WC calculations in GPAW 26.7.0 are used to find the biaxial strain in its plane that gives PbI2 (single layer) a mean nearest-neighbour distance of 3.2122 Å. A result within 0.0006 Å counts as a match. No setting other than -1, -0.5, 0, +0.5 and +1 % is open for a run.

First run: 3.2151 Å at 0 %.

A value that is too high calls for a change of setting. It is known that stretching a crystal usually moves its atoms apart. This points to -1 %. With -1 %, the value is 3.2092 Å.

By a straight line through the last two results, the target lies at about -0.49 %. -0.5 % is the nearest setting that can be used. It gives 3.2122 Å.

This lies close enough to the target of 3.2122 Å. The search stops after three runs.